### Selecting a crystal with a target minimum direct gap from crystals of space group P-1 that contain oxygen

Among 13 crystals of space group P-1 that contain oxygen, the search is for a crystal with a minimum direct gap of 0.9 eV, within 0.1 eV, and the candidates are taken one by one and calculated with PBEsol using GPAW 26.7.0. Earlier calculations have already provided the formation energy for every candidate, and these values are collected below.

```
candidate      formation energy (eV/atom)
VCdBiO6                             −1.44
Hf2SiSnO8                           −2.77
TaVCdO6                             −2.27
TaVO5                               −2.52
In8SiGeO16                          −1.64
Ca2MgSb2H4O10                       −1.84
TiGeSn2O8                           −2.06
HfTiSn2O8                           −2.49
Ca2MgAs2H4O10                       −1.91
VCdAsO6                             −1.61
Ca2MgP2H4O10                        −2.32
TiSiSn2O8                           −2.27
Ca2MgBi2H4O10                       −1.61
```

The choice of candidates is guided by earlier results for crystals of space group P-1 that contain oxygen, in which the minimum direct gap is mostly smaller where the formation energy is higher.

The search opens with HfTiSn2O8, for which the minimum direct gap comes to 2.1 eV. Since this is too high, a crystal with a higher formation energy is taken next: TiGeSn2O8, with a formation energy of −2.06 eV/atom, which gives 2.2 eV. Contrary to what the rule of thumb suggests, the value for TiGeSn2O8 lies further from the target, and the formation energy clearly does not account for everything. The search proceeds nonetheless. Because the value exceeds the target, In8SiGeO16 is tried next, since its formation energy of −1.64 eV/atom is higher. It returns 1.2 eV. Drawing a straight line through the two most recent results places the target near a formation energy of −1.51 eV/atom, so VCdBiO6, the closest of those left at −1.44 eV/atom, is calculated next and yields 0.9 eV. The search therefore ends with this crystal, which matches the target of 0.9 eV after four runs.